Among 14 crystals of space group Cm, which has a Debye temperature of 243 K, within 10 K? To find out, we calculated the Debye temperature of one candidate at a time with PET-OMat-S in UPET. The following table lists the volume per atom of each candidate, taken from earlier calculations.

| candidate | volume per atom (Å³) |
|---|---|
| Ga5InSb5As | 29.9 |
| Li4SiGeTe6 | 30.8 |
| Al8GaInAs10 | 24.1 |
| AlGa2As2N | 18.8 |
| Ir3Te5Se | 23.9 |
| Al4AsP3 | 21.5 |
| In4BSb5 | 32.1 |
| MnZnS2 | 21.2 |
| Si3Ge5Pb2 | 25.9 |
| Ge4TeSe2S5 | 22.2 |
| Sc3AlIn2N6 | 11.6 |
| Al2GaP2N | 16.9 |
| Ga4AsP3 | 21.6 |
| In4AsP3 | 27.2 |

In earlier results for crystals of space group Cm, the volume per atom and the Debye temperature mostly move in opposite directions, so that a larger volume per atom goes with a lower Debye temperature. We use this to pick candidates. For the first candidate, Al8GaInAs10, the calculation yields a Debye temperature of 354 K. This is above the target, so we turned to Ga5InSb5As, whose volume per atom of 29.9 Å³ is larger. Its result is 238 K. This crystal satisfies the target of 243 K, which ends the search.